**Matching a target minimum direct gap within crystals with the wurtzite structure**

Using HSE06@PBE in GPAW, the minimum direct gap was computed candidate by candidate to find, among 9 crystals with the wurtzite structure, one at 1.4 eV within 0.2 eV. The crystal structures had been relaxed with PBE before these calculations. The table below gives the known mean atomic mass of each candidate.

```json
[
  {"candidate": "SiSn", "mean atomic mass (u)": 73.40},
  {"candidate": "GeC", "mean atomic mass (u)": 42.32},
  {"candidate": "LiI", "mean atomic mass (u)": 66.92},
  {"candidate": "SiC", "mean atomic mass (u)": 20.05},
  {"candidate": "BAs", "mean atomic mass (u)": 42.87},
  {"candidate": "MgSe", "mean atomic mass (u)": 51.64},
  {"candidate": "BeSe", "mean atomic mass (u)": 43.99},
  {"candidate": "LiCl", "mean atomic mass (u)": 21.20},
  {"candidate": "BeTe", "mean atomic mass (u)": 68.31}
]
```

Earlier results for crystals with the wurtzite structure showed that those with a higher mean atomic mass mostly had a smaller minimum direct gap. This trend guided the choice of candidates.

The first candidate was GeC, with a calculated minimum direct gap of 3.7 eV. Since the value exceeded the target, the next candidate was chosen with a higher mean atomic mass. The calculation for BeTe (68.31 u) yielded 3.5 eV. The result exceeded the target, so a candidate with a higher mean atomic mass was calculated next. For SiSn, with 73.40 u, the result was 0.6 eV. The interval from 68.31 u to 73.40 u in mean atomic mass was indicated by the results and the search rule as the location of the wanted crystal. No untried candidate lay within it, so the search was closed. The closest computed value was that of SiSn, 0.6 eV.